To find the biaxial strain in the (001) plane at which Al4AsP3 (Cm) has a density of 2.692 g/cm³ (within 0.004 g/cm³), I did a series of MACE-MPA-0 runs with MACE 0.3.16. Bear in mind that the only settings available for runs are 0, +1.2, +2.4 and +3.6 %.

To begin with I did a run at +1.2 % and got 2.660 g/cm³.

So far the value had come out too low. As stretching a crystal usually lowers its density, the sensible next step was 0 %, and that run gave 2.691 g/cm³. That falls within the tolerance, so no further runs were needed.